For Mg3Cu5 (C222), we search for the strain along [001] under uniaxial stress that yields a volume per atom of 13.677 Å³, allowing a deviation of 0.010 Å³. Each trial is a calculation with PBEsol in SIESTA 5.4.2. In answering it, we can draw only on calculations at -2, -1, 0, +1 and +2 %, the settings at which runs are possible.

Starting at +1 %, we obtain 13.719 Å³. The result up to this point is too high. It is known that stretching a crystal usually gives it more volume, so the setting has to be shifted accordingly, and with -1 % the calculation gives 13.602 Å³. The linear estimate based on the two most recent runs is about +0.3 %. Since 0 % is the nearest setting available, we calculate there and find 13.679 Å³. Since this is within the tolerance, no further runs are needed, and the search ends after three runs.